Search among crystals of space group I-42m for a target minimum direct gap

Which of 14 crystals of space group I-42m has a minimum direct gap of 0.984 eV, within 0.100 eV? We calculate the minimum direct gap for one candidate at a time, with r2SCAN in GPAW. For each candidate, the formation energy from earlier calculations is listed below.

\begin{tabular}{lr}
\hline
candidate & formation energy (eV/atom) \\
\hline
CdAu2SiS4 & -0.38 \\
AlInTl2Se4 & -0.77 \\
AlCd2CuTe4 & -0.49 \\
Li2AgPSe4 & -0.64 \\
NaCu2SbS4 & -0.51 \\
ZnIn2Se4 & -0.76 \\
AlCd2AuTe4 & -0.46 \\
CdAg2SnS4 & -0.47 \\
ZnGa2S4 & -0.90 \\
Na3VO4 & -2.30 \\
Ag2HgSiTe4 & -0.15 \\
LaYAl2O6 & -3.57 \\
NaAlCd2Te4 & -0.68 \\
AlCd2AgTe4 & -0.50 \\
\hline
\end{tabular}

In earlier results for crystals of space group I-42m, the minimum direct gap is mostly smaller where the formation energy is higher. This is used to pick candidates. Run 1, CdAu2SiS4: 0.512 eV. The value falls short, so we choose a lower formation energy. NaAlCd2Te4, with -0.68 eV/atom, gives 1.665 eV. The last two results, joined by a straight line, point to a formation energy near -0.50 eV/atom. Among those left, AlCd2AgTe4 at -0.50 eV/atom is closest, and it gives 1.393 eV. Too high. We move to a higher formation energy and take AlCd2AuTe4 (-0.46 eV/atom), which gives 0.899 eV. That matches the target of 0.984 eV, so this crystal is the one sought. The search ends after four runs.